Calculations with PBE+D3(BJ) in VASP 6.6.1 were run one candidate at a time to find which of 10 crystals of space group Amm2 that contain tellurium had a formation energy of -0.71 eV/atom, within 0.03 eV/atom. The mean atomic mass of each candidate was already known and is listed below.

```json
[
  {"candidate": "KAlTe2", "mean atomic mass (u)": 80.3},
  {"candidate": "Mn4TeSe3", "mean atomic mass (u)": 73.0},
  {"candidate": "Fe4Te3S", "mean atomic mass (u)": 79.8},
  {"candidate": "LaNdTe6", "mean atomic mass (u)": 131.1},
  {"candidate": "Fe4Te3Se", "mean atomic mass (u)": 85.6},
  {"candidate": "HfTiTe10", "mean atomic mass (u)": 125.2},
  {"candidate": "SrHfTe6", "mean atomic mass (u)": 129.0},
  {"candidate": "Na4Au2TeC", "mean atomic mass (u)": 78.2},
  {"candidate": "AlAgTe2", "mean atomic mass (u)": 97.5},
  {"candidate": "AlCuTe2", "mean atomic mass (u)": 86.4}
]
```

We used a trend seen in earlier results for crystals of space group Amm2 that contain tellurium: a higher mean atomic mass mostly went with a lower formation energy.

1. The first candidate was Fe4Te3S, whose formation energy came out at -0.15 eV/atom.
2. The result was above the target, and we moved to a higher mean atomic mass with HfTiTe10 (125.2 u), which gave -0.37 eV/atom.
3. That was too high, so a crystal with a higher mean atomic mass came next: LaNdTe6, whose mean atomic mass was 131.1 u. It gave -1.07 eV/atom.
4. A linear estimate from the last two results placed the target near a mean atomic mass of 128.1 u. The closest remaining candidate was SrHfTe6 (129.0 u), which gave -0.65 eV/atom.

No crystal was found. The guiding rule, together with the values obtained so far, narrowed the expected mean atomic mass to the range from 129.0 u to 131.1 u, yet no candidate left untried lay within it. The nearest value came from SrHfTe6, which gave -0.65 eV/atom.